Among 14 crystals that contain boron, I look for one with a shear modulus of 50.90 GPa, within 6.00 GPa, calculating one candidate at a time with PET-MAD-S 1.6 in UPET.

Here is the formation energy for each candidate, as known from earlier calculations.

<table>
<tr><th>candidate</th><th>structure</th><th>formation energy (eV/atom)</th></tr>
<tr><td>GaBSbAs</td><td>Pmm2</td><td>0.0762</td></tr>
<tr><td>AlB3Sb2P2</td><td>Amm2</td><td>0.1103</td></tr>
<tr><td>Hg2B</td><td>rutile</td><td>0.7268</td></tr>
<tr><td>CdGeB4</td><td>Pmmm</td><td>0.5517</td></tr>
<tr><td>Nb2BP</td><td>P6_3/mmc</td><td>-0.9688</td></tr>
<tr><td>In2BSb2As</td><td>Imm2</td><td>0.0980</td></tr>
<tr><td>LaB5C</td><td>P4mm</td><td>-0.4245</td></tr>
<tr><td>ZrAlB4</td><td>Pmmm</td><td>-0.4879</td></tr>
<tr><td>B2CS</td><td>R3m</td><td>-0.1987</td></tr>
<tr><td>GaBSbP</td><td>P3m1</td><td>-0.1063</td></tr>
<tr><td>GaB2P3</td><td>I-4m2</td><td>-0.3268</td></tr>
<tr><td>ScRuB</td><td>P-62m</td><td>-0.6475</td></tr>
<tr><td>BN</td><td>zinc blende</td><td>-1.3627</td></tr>
<tr><td>TaZn2BAs4</td><td>I-4</td><td>-0.0256</td></tr>
</table>

For crystals that contain boron, earlier results show the shear modulus mostly falling as the formation energy rises. I use this to pick the next candidate.

First comes B2CS. Its shear modulus is 167.14 GPa. Since the result lies above the target, I pick CdGeB4, whose formation energy is higher at 0.5517 eV/atom. It gives 45.51 GPa. This meets the target 50.90 GPa within the tolerance, and the search ends with this crystal.